The biaxial strain in the (0001) plane at which the minimum direct gap of MgZnSeS (P3m1) reaches 1.531 eV, within 0.007 eV, is determined from calculations with PBE in GPAW. Only the settings -1.5, 0, +1.5 and +3 % could be sampled in the runs.

A first run at −1.5 % gives 1.677 eV. A value that was too high was obtained at the extreme setting used first, so that only one side of the range was left to be searched. The calculation with +1.5 % gave 1.629 eV.

The target has not yet been reached in the direction taken, and the search is continued at +3 %, where 1.529 eV is obtained. This result meets the target within the tolerance. The search was accordingly concluded, three runs having been made in all.